**Searching crystals that contain magnesium for a target volume per atom**

We search 13 crystals that contain magnesium for a volume per atom of 9.0 Å³, within 0.9 Å³, calculating one candidate at a time with LDA in the unnamed code.

For each candidate, the mean atomic mass is already known. Here it is:

| candidate | mean atomic mass (u) |
|---|---|
| Sr2MgAl3 (P6_3/mmc) | 46.7 |
| MgCd3 (Fm-3m) | 90.4 |
| MgS (CsCl type) | 28.2 |
| LiMg3 (Fm-3m) | 20.0 |
| La5Mg (P-62m) | 119.8 |
| Mg2FeH6 (Fm-3m) | 12.3 |
| MgO (Pm-3n) | 20.2 |
| CaMg (R-3m) | 32.2 |
| MgPH6NO5 (Pmn2_1) | 11.1 |
| Mg2ZnO3 (P-3m1) | 27.0 |
| BaMgSbF (P4/nmm) | 75.6 |
| CaMg (P4/mmm) | 32.2 |
| MgB2 (P6/mmm) | 15.3 |

For crystals that contain magnesium, earlier results tell us something useful: when the mean atomic mass is higher, the volume per atom is mostly larger too. So we let the mean atomic mass steer the search.

We start with CaMg (P4/mmm), and its volume per atom comes out at 28.7 Å³.

The result is above the target, so we go for a lower mean atomic mass. With MgPH6NO5, at 11.1 u, we get 8.0 Å³.

A straight line through the last two results puts the target at a mean atomic mass of about 12.1 u. Of the crystals left, Mg2FeH6 comes nearest, at 12.3 u, and gives 6.9 Å³.

For Mg2FeH6, the value drifts away from the target, which tells us mean atomic mass is not the only thing that counts. We carry on with the search. Since we're below the target, we try MgO, with its higher mean atomic mass of 20.2 u. It gives 14.0 Å³.

We take a linear estimate through the last two results: a mean atomic mass of about 14.6 u. The best match left is MgB2, at 15.3 u, which gives 9.2 Å³.

So this is the crystal we are looking for, and we stop after five runs.